We look for the strain along [001] under uniaxial stress at which the uniaxial stress of Ti3NbSi2Ge2 (Pmmm) reaches 2.01 GPa within 0.30 GPa, and answer this with r2SCAN calculations in VASP. The available settings are -2, -1, +1 and +2 %, and no others.

We start at -2 % and obtain -2.76 GPa. The current result is too low. It is known that more stretching needs more tensile stress. The search accordingly steps to +1 %, where the value becomes 1.46 GPa.

Continuing in the same direction, we calculate at +2 % and get 2.75 GPa. Since +1 % and +2 % are adjacent settings whose results lie on either side of 2.01 GPa, and neither lies within the tolerance, the search stops here. It reports +1 % as the closest, with 1.46 GPa, and estimates from a straight line that the target corresponds to about +1.4 %.